I search for the pressure at which the lattice parameter c of WPb2 (P6_222) comes to 7.6239 Å, accepting a deviation of 0.0007 Å. Each run is a PBE calculation in VASP. Only the following settings can be computed: 0, 0.5, 1 and 1.5 GPa.

My first calculation is at 0 GPa, and the result is 7.6276 Å. So far the value is too high. From physics, pressure usually shortens the lattice parameters. I therefore continue with 0.5 GPa, and the result is 7.6235 Å. With this I have met the target of 7.6239 Å after two runs.